Let's find the uniaxial strain along z at which the pressure of Si (diamond) hits -1.9 GPa, within 0.1 GPa. We use the unnamed code with r2SCAN for each run. The list of possible settings is short: +0.5, +1, +1.5, +2, +2.5 and +3 %. Nothing outside that list can be run.

At +0.5 %, our first calculation comes out at -0.5 GPa.
The value so far is too high. We know that stretching a crystal lowers the pressure in it, so the next setting should be on the side this points to. That is +2 %, and it gives -1.9 GPa.
That is within the tolerance, and the search stops after two runs.